Searching indium-doped crystals for a wanted change in volume per atom

The goal is a change in volume per atom of 0.8 %, within 0.2 %. The candidates are 13 indium-doped crystals. We calculate them one after the other with PBE, using VASP. We already know the distance to the site's neighbours of every candidate from earlier calculations:

```
candidate  crystal structure                      defect  mean distance to neighbours (Å)
SiGe3O8                   P2  In-doped, cell of 24 atoms                            2.121
TiSnO4                 I-4m2  In-doped, cell of 30 atoms                            2.173
LiSn2SbO6                 R3  In-doped, cell of 30 atoms                            2.231
TiMnO3                   R-3  In-doped, cell of 40 atoms                            2.189
ZnAu               CsCl type  In-doped, cell of 32 atoms                            2.868
TiN                rock salt  In-doped, cell of 32 atoms                            2.213
GaAlP2                  P3m1  In-doped, cell of 36 atoms                            2.533
SiGe3Sn2                P3m1  In-doped, cell of 24 atoms                            2.675
MgZn5O6                   R3  In-doped, cell of 24 atoms                            2.129
NiSi2               fluorite  In-doped, cell of 24 atoms                            2.493
LaTaSi2O8              I-4m2  In-doped, cell of 36 atoms                            2.111
Si7Ge                     Cm  In-doped, cell of 32 atoms                            2.544
HgCdTe2                  R3m  In-doped, cell of 28 atoms                            2.889
```

This rule holds for indium-doped crystals in earlier results: if the distance to the site's neighbours is larger, the change in volume per atom is mostly smaller. It guides the search. We start with In-doped ZnAu. Its change in volume per atom comes out as 1.8 %. This is too high. So we pick a crystal with a larger distance to the site's neighbours: In-doped HgCdTe2, with 2.889 Å. It gives 0.8 %. The search ends here, after two runs. This is the crystal we looked for.